**Matching a wanted minimum direct gap within crystals that contain phosphorus**

The question here is which of 13 crystals that contain phosphorus has a minimum direct gap of 0.7 eV, within 0.1 eV. We calculate the minimum direct gap for one candidate at a time, using r2SCAN in GPAW. All structures used here were first relaxed with PBEsol.

Below are the candidates together with their known mean atomic mass.

| candidate | mean atomic mass (u) |
|---|---|
| Al4Bi2SbP (Pmm2) | 84.8 |
| AlGa2As2P (C2) | 57.9 |
| Ga2InP3 (I-4m2) | 57.9 |
| ZnAlPS (R3m) | 38.8 |
| GaIn3P4 (Pmm2) | 67.3 |
| KPH2SO3 (Cm) | 19.0 |
| Ga5SbAs2P4 (Cm) | 62.0 |
| Al2Ga3InP6 (P3m1) | 47.0 |
| AlGa2As2P (Pm) | 57.9 |
| Ga5InP6 (Pmm2) | 54.1 |
| Ga2InP3 (Cm) | 57.9 |
| GaIn2P3 (P3m1) | 65.4 |
| RbCaInP2 (P-4m2) | 60.5 |

In crystals that contain phosphorus, as earlier results show, the minimum direct gap mostly decreases as the mean atomic mass becomes higher. This served as our guide in the search.

1. The search begins with GaIn2P3. Its minimum direct gap is 1.0 eV.
2. To bring the value down, we take GaIn3P4, which has a higher mean atomic mass (67.3 u). This gives 1.3 eV.
3. Against expectation, GaIn3P4 took us further from the target. The mean atomic mass is clearly not the only factor, so we keep searching. Since the value is too high, the next choice is Al4Bi2SbP, with a higher mean atomic mass of 84.8 u. Its result is 0.7 eV.

This is the crystal we were looking for, so the search ends here.